In this exercise, we look for the biaxial strain in the (010) plane at which TiSi (Pnma) has a density of states near the Fermi level of 0.36 states/eV per atom, to within 0.01 states/eV per atom. The calculations use PBE in CP2K 2026.2. Before these calculations, all structures were relaxed with PBEsol. You can only run the calculation at the following settings: -1.5, 0, +1.5 and +3 %.

Our first run is at 0 %. The result is 0.29 states/eV per atom. We are below the target. To find out which direction helps, we run at -1.5 % as well, which gives 0.27 states/eV per atom. That moved away from the target. We therefore turn around and try +1.5 %, which gives 0.33 states/eV per atom. The linear estimate from the last two runs is about +3.0 %. Of the available settings, +3 % is nearest. It gives 0.36 states/eV per atom. That meets the target of 0.36 states/eV per atom within the tolerance, and the search ends.